Among 11 crystals that contain arsenic, I looked for one with a minimum direct gap of 0.49 eV (within 0.10 eV), calculating the candidates one after another with PBEsol in ABINIT. Before these calculations, all structures had been relaxed with PBE. Each candidate comes with a known mean atomic mass, listed here.

\begin{tabular}{lr}
\hline
candidate & mean atomic mass (u) \\
\hline
Al5As2P3 (R3m) & 37.77 \\
Al2SbAs (R3m) & 62.66 \\
Ga3AsP2 (P3m1) & 57.67 \\
AlInAsP (P3m1) & 61.92 \\
KAs4IO6 (P6/mmm) & 46.81 \\
Au2BiAsO8 (C2) & 67.15 \\
AlIn4AsP4 (Imm2) & 68.51 \\
Ga5InAs3P3 (P3m1) & 65.09 \\
Al3Sb2As (P3m1) & 66.56 \\
Al2SbAs (P3m1) & 62.66 \\
KAs4ClO6 (P6/mmm) & 39.19 \\
\hline
\end{tabular}

For crystals that contain arsenic, earlier results show that the minimum direct gap is mostly smaller where the mean atomic mass is higher, so the search follows that trend. The search begins with Ga3AsP2, for which the minimum direct gap is 0.88 eV. As the result lies above the target, the search continues with Al2SbAs (R3m), where the mean atomic mass is higher at 62.66 u, and obtains 0.34 eV. Drawing a straight line through the two most recent results suggests a mean atomic mass near 61.27 u, so the next candidate is AlInAsP, with 61.92 u, which yields 0.56 eV. This is the one we were after, which ends the search after three runs.